Tuning the minimum direct gap of GeC (P3m1) by adjusting the pressure

At what pressure does the minimum direct gap of GeC (P3m1) reach 3.3 eV, to within 0.1 eV? Calculations with GFN1-xTB in tblite answer the question. The calculations can only be run at a fixed set of settings, however: 0, 5, 10 and 20 GPa.

At 0 GPa, the starting point, the result is 3.0 eV. The search began at an extreme setting, and the result came out too low. That leaves settings on one side only. Trying 10 GPa next gives 3.7 eV.

If the last two results are joined by a straight line, the target lies at about 4.3 GPa. The nearest setting available, 5 GPa, gives 3.4 eV. Close enough to the target of 3.3 eV, that result ends the search.